Among 13 crystals that contain selenium, we look for a Debye temperature of 294 K, allowing a tolerance of 6 K. The Debye temperature is computed with PET-OMAD-S+D3(BJ) in UPET 0.3.1, one candidate at a time.

The table below lists the volume per atom of the candidates, as obtained in earlier calculations.

| candidate | volume per atom (Å³) |
|---|---|
| Zn6Te2Se3S (C2) | 22.8 |
| Mg5Te2Se2S (Imm2) | 27.0 |
| ZnSe (P6_222) | 19.4 |
| LiInCd2Se4 (I-42m) | 25.9 |
| MgZn2CdSe4 (Pm) | 23.9 |
| Zn4Te3Se (Pmm2) | 25.6 |
| Zn3Te2Se (Imm2) | 25.1 |
| Mg3TeSe2 (P6_3mc) | 27.4 |
| Cd2SeS (P-4m2) | 25.6 |
| AsPTe2Se (R3m) | 23.0 |
| LiGaSeS (P2/c) | 16.7 |
| Cd4SeS3 (P-43m) | 24.8 |
| LiGaSeS (P2/m) | 16.8 |

In crystals that contain selenium, as earlier results show, those with a larger volume per atom mostly have a lower Debye temperature. The search is directed accordingly. We start with Cd2SeS, which gives 183 K. This is too low, so a crystal with a smaller volume per atom comes next: LiGaSeS (P2/m), whose volume per atom is 16.8 Å³. It gives 336 K. A straight line through the last two results puts the target at a volume per atom of about 19.2 Å³. Of the crystals left, ZnSe comes nearest, with 19.4 Å³, and gives 297 K. This crystal is therefore the one that was sought, and the search ends after three runs.